To find the share of Ge replaced by Si at which Ge2CSO (Cc) has a maximum zone-centre vibration frequency of 806.65 cm⁻¹, within 1.00 cm⁻¹, a series of MACE-MPA-0 calculations was run in MACE 0.3.16. Only the settings 25, 50, 75 and 100 % were available for the runs.

A first calculation at 50 % returns 808.96 cm⁻¹.

The first value lies above the target, but with only one point the direction is unclear. A second run at 100 % gives 856.33 cm⁻¹.

Since the change was in the wrong direction, the next calculation goes to the other side, to 25 %, and gives 803.56 cm⁻¹.

Both neighbouring settings, 25 % and 50 %, miss the tolerance, although the target of 806.65 cm⁻¹ lies between their results. The search therefore reports 50 % as the closest, with 808.96 cm⁻¹. Interpolating linearly between the two results gives an estimate of about 39 %.